This entry determines, by calculations with LDA in the unnamed plane-wave code, the share of O replaced by N that brings the lattice parameter a of VO (rock salt) to 4.085 Å within 0.002 Å. The available runs are limited to the settings 0, 50, 75 and 100 %.

A first run at 75 % gives 4.052 Å. With the value too low and only one run available, the direction is unknown, and a second run at 50 % returns 4.063 Å. Since the last step helped but fell short, the setting is taken further, to 0 %, where the result is 4.084 Å. The result meets the target within the tolerance, and the search stops here, after three runs.